Which of these 9 crystals that contain selenium has a density of 6.81 g/cm³, give or take 0.10 g/cm³? We go through them one by one, computing the density with PBE+D3(BJ) in GPAW. The table below gives the mean atomic mass, which we already have for each candidate.

| candidate | structure | mean atomic mass (u) |
|---|---|---|
| NiSe | NiAs type | 69 |
| TiSe | CsCl type | 63 |
| HgSe | zinc blende | 140 |
| TaSe2 | CdI2 type | 113 |
| ZrSe2 | CdI2 type | 83 |
| CdSe | wurtzite | 96 |
| SnSe | rock salt | 99 |
| HoSe | rock salt | 122 |
| MgSe | zinc blende | 52 |

So, going by earlier results for crystals that contain selenium, a higher mean atomic mass mostly means a higher density, and that is how the candidate is chosen. First up is NiSe, which gives 7.57 g/cm³. We're above the target, so we pick MgSe, whose mean atomic mass of 52 u is lower. That gives 3.32 g/cm³. Following a straight line through the last two results lands at a mean atomic mass near 66 u. TiSe, at 63 u, is the nearest remaining match, and it gives 6.74 g/cm³. That settles it: this crystal is the one we were looking for.